The aim is to find the biaxial strain in the (0001) plane at which the mean nearest-neighbour distance of AuSbTe2 (R3m) equals 2.8796 Å to within 0.0006 Å. Calculations were performed with PET-MAD-S 1.6 in UPET. The computed settings are restricted to -1.5, -1, -0.5 and 0 %.

The search starts at 0 %, with a result of 2.8880 Å. The value obtained so far is too high, and stretching a crystal usually moves its atoms apart. The search therefore moved to -0.5 %, where the result is 2.8832 Å.

Drawing a straight line through the last two points places the target at about -0.88 %. The run at -1 %, the nearest available setting, gives 2.8796 Å. The result agrees with the target of 2.8796 Å within the tolerance, so no further runs were made.